# The share of P replaced by As at which GaIn5P6 (Pm) reaches a target lattice parameter b

We determine the share of P replaced by As at which GaIn5P6 (Pm) has a lattice parameter b of 4.188 Å. The tolerance is 0.007 Å. Calculations use LDA as implemented in VASP 6.6.1. Calculations are available only at 0, 33.3, 50, 83.3 and 100 %.

We start at 50 %. This gives 4.147 Å. This value is too low. One run does not show the direction, so we try 100 %. It gives 4.216 Å. A straight line through the last two runs reaches the target near 80 %. The nearest available setting is 83.3 %. It gives 4.191 Å. With this result inside the tolerance, the search stops.